For In4Sb2PN (R3m), the biaxial strain in the (0001) plane is sought at which the volume per atom equals 27.640 Å³ to within 0.100 Å³. Each run uses LDA in SIESTA. Calculations are available only at -3, -1.5, 0, +1.5 and +3 %.

A first calculation at -3 % gives 25.580 Å³. So far the value is too low. The next setting, 0 %, is chosen on the side indicated by the fact that stretching a crystal usually gives it more volume, and it gives 26.582 Å³. Drawing a straight line through the last two results gives about +3.2 % for the target. We use +3 %, the nearest available setting, and obtain 27.626 Å³. This meets the target of 27.640 Å³ within the tolerance, and no further runs are needed.